The task is to find the biaxial strain in the (001) plane at which CaZnCd (Ima2) has an in-plane stress of 1.0 GPa, within 0.3 GPa. The calculations use PBE in VASP. Runs are possible only at -3, -1.5, +1.5 and +3 %.

A first calculation at -3 % yields -3.1 GPa. So far the value is too low. It is known that more stretching needs more tensile stress. This points to +1.5 % as the next setting. The result is 1.1 GPa. This matches the target of 1.0 GPa within the tolerance. The search stops here. For exactly 1.0 GPa, interpolation between the runs gives about +1.39 %.